Which of 11 crystals that contain platinum has a density of 17.05 g/cm³, to within 0.30 g/cm³? The density is calculated with MACE-MPA-0 in MACE, one candidate at a time. The table lists the mean atomic mass of each candidate, which is already known.

| candidate | mean atomic mass (u) |
|---|---|
| Lu2NiPtSb2 (R3m) | 141 |
| FePt (CsCl type) | 125 |
| HfPt7Si8 (Pm) | 111 |
| Zn3Pt3Sn2 (Pmm2) | 127 |
| CoPtRuSi6 (I4mm) | 58 |
| CoPtSi2 (Pmn2_1) | 78 |
| La3GdPt4Bi4 (P-43m) | 183 |
| Ga4Ni3Pt (R3) | 81 |
| YbPt5 (P6/mmm) | 191 |
| Ag3Pt4 (I4/mmm) | 158 |
| AuPd3Pt (Pmmn) | 142 |

For crystals that contain platinum, earlier results link a higher mean atomic mass with a higher density in most cases. That trend steers the choice of candidate.

Starting with FePt, the result is 14.38 g/cm³.

Since the value is too low, Ag3Pt4 is chosen for its higher mean atomic mass of 158 u. Its result is 15.85 g/cm³.

A straight line through the two latest results meets the target at a mean atomic mass of about 185 u. La3GdPt4Bi4 (183 u) is the nearest still untried, and it gives 11.07 g/cm³.

The result for La3GdPt4Bi4 moved away from the target, against the rule of thumb. So mean atomic mass is not all that counts. The search continues. Since the value is too low, YbPt5 is chosen for its higher mean atomic mass of 191 u. Its result is 17.22 g/cm³.

That result meets the target of 17.05 g/cm³, and the search stops after four runs.